Question: which of 16 crystals that contain nitrogen has a minimum direct gap of 4.648 eV, within 0.200 eV? Method: HSE06@PBE in GPAW, one candidate per run. The crystal structures had been relaxed with LDA before these calculations. The mean atomic mass of each candidate is already known and listed below.

| candidate | structure | mean atomic mass (u) |
|---|---|---|
| LiNO3 | R-3c | 13.79 |
| SrZrN2 | R-3m | 51.71 |
| In5BN6 | P31m | 55.75 |
| Li3N | P6_3/mmc | 8.71 |
| Ge3N4 | Fd-3m | 39.13 |
| Si3N4 | I-43d | 20.04 |
| Al3InN4 | Pm-3m | 31.47 |
| AlN | Pa-3 | 20.49 |
| Zn2SiGeN4 | P2_1 | 35.94 |
| Al2Ga3InN6 | Cm | 38.50 |
| Cs2Zn3TeN2 | P6/mmm | 77.20 |
| Cs2Cd3SN2 | P6/mmm | 82.89 |
| Mg2SiGeN4 | P2_1 | 25.67 |
| Mg2SiGeN4 | Pc | 25.67 |
| GaIn3N4 | Cm | 58.78 |
| Zn4Si3GeN8 | P-4 | 33.15 |

Earlier results for crystals that contain nitrogen show that a higher mean atomic mass mostly goes with a smaller minimum direct gap. This guides the choice of candidates. The first candidate is In5BN6. Its minimum direct gap comes out at 1.172 eV. The value falls short. Moving to a lower mean atomic mass, the next candidate is LiNO3 (13.79 u). It gives 5.750 eV. The result is above the target. The next candidate should have a higher mean atomic mass. Mg2SiGeN4 (P2_1), at 25.67 u, gives 5.166 eV. A straight line through the last two results puts the target at a mean atomic mass of about 36.21 u. Of the candidates left, Zn2SiGeN4 comes nearest, with 35.94 u. It gives 4.361 eV. A linear estimate from the last two results gives a mean atomic mass of about 32.28 u. The closest remaining candidate is Al3InN4, at 31.47 u. The result is 4.729 eV. The crystal meets the target. No further candidates are needed.